Using HSE06@PBE in GPAW, the minimum direct gap was computed candidate by candidate to find, among 11 crystals that contain phosphorus, one at 2.25 eV within 0.10 eV. The geometries were taken from an earlier relaxation with PBEsol. The following table contains the mean atomic mass of all candidates, which was known in advance.

```
candidate            mean atomic mass (u)
Al4As3P (Pmm2)                      45.46
In8AsP7 (Cm)                        75.64
Al2GaP2N (I-4m2)                    33.27
Al2Ga2AsP3 (Fmm2)                   45.16
Rb2BaMgP2O8 (P-3m1)                 37.32
P3N5 (Imm2)                         20.37
AlSbP2 (Cm)                         52.67
NaSnP (P6_3mc)                      57.56
AlGaInP3 (Imm2)                     50.74
BaPTe3 (P2_1/c)                    110.22
LiZnPS4 (I-4)                       33.08
```

Candidates were chosen according to earlier findings for crystals that contain phosphorus, in which a higher mean atomic mass mostly accompanied a smaller minimum direct gap. First, 2.07 eV was obtained for Al4As3P. The result fell short of the target, so a candidate with a lower mean atomic mass was calculated next. For Al2Ga2AsP3, with 45.16 u, the result was 2.25 eV. This crystal was accordingly the one sought, and no further candidates were examined after two runs.